### Identification of a crystal with a target electron affinity among sheets that contain bismuth

For a set of 10 sheets that contain bismuth, a candidate with an electron affinity of 1.921 eV, within 0.040 eV, was sought. The calculations were performed with SIESTA 5.4.2 and PBE+D3(BJ), one candidate at a time.

Below, the band gap known from earlier calculations is tabulated for each of the candidates.

```
candidate             form  band gap (eV)
BiSbI6            2 layers           2.22
BiSb3Te6          2 layers           0.48
Bi4Sb2Te9     single layer           0.91
ZnBi2Se4          2 layers           0.58
Bi2Te2S       single layer           1.03
Bi2Sb4Te7Se2  single layer           0.68
BiSbS3        single layer           0.83
Bi3SbTe6      single layer           1.01
SrBi2O4           2 layers           2.49
BiSbSe2I2         2 layers           1.41
```

Earlier results for sheets that contain bismuth show that those with a larger band gap mostly have a smaller electron affinity. This trend was used to guide the choice of candidates.

The first candidate was BiSbS3, for which an electron affinity of 5.242 eV was obtained. Since the value exceeded the target, SrBi2O4, with a larger band gap of 2.49 eV, was calculated next, yielding 1.946 eV. This crystal matches the target of 1.921 eV within the tolerance and was accordingly taken as the result of the search.